The task is to find, among 11 crystals of three elements, a crystal with a Debye temperature of 432.7 K. The tolerance is 10.0 K. The calculations use MACE-MPA-0+D3(BJ) in MACE 0.3.16, one candidate at a time. For each candidate, earlier calculations provide the volume per atom. The table collects these values.

```
candidate         volume per atom (Å³)
VGaO4 (Cmmm)                     10.12
In3AsP2 (I-4m2)                  26.80
ScGaO3 (R3c)                     10.73
Ce2SnO6 (P-3m1)                  12.64
CaZrO3 (R-3)                     13.88
Ge2SnN4 (P2_1/m)                 13.85
Mg3Zn4O7 (Imm2)                  12.02
MgSiO3 (R32)                      8.74
Al6SbAs5 (P3m1)                  23.58
Ba3SrO8 (Immm)                   16.50
SrCa2Se3 (P-3m1)                 27.02
```

Within crystals of three elements, crystals with a larger volume per atom mostly show a lower Debye temperature. This comes from earlier results. It guides which candidate we try. Ge2SnN4 is the first candidate. It gives a Debye temperature of 410.4 K. This result is too low. A crystal with a smaller volume per atom is tried next. That is Mg3Zn4O7, with a volume per atom of 12.02 Å³. It gives 453.6 K. Drawing a straight line through the two latest results gives a volume per atom of about 12.91 Å³. The nearest candidate left is Ce2SnO6, with a volume per atom of 12.64 Å³. Its result is 437.0 K. This is within the tolerance of the target. This crystal is the one we were looking for.